# MgZn2O3 (P3m1): biaxial strain in the (0001) plane required for a target mean nearest-neighbour distance

For MgZn2O3 (P3m1), the biaxial strain in the (0001) plane giving a mean nearest-neighbour distance of 1.993 Å within 0.001 Å is sought by calculation (vdW-DF-cx, SIESTA). Settings that can be run are limited to -0.75, 0, +0.75 and +1.5 %.

Initial setting 0 %. Result: 1.983 Å. With the value too low, +0.75 % is taken next, since stretching a crystal usually moves its atoms apart. Obtained: 1.989 Å. The last two runs, joined by a straight line, put the target near +1.25 %. At +1.5 %, the nearest setting, the result is 1.993 Å. That meets the target 1.993 Å within tolerance. Search stopped after three runs.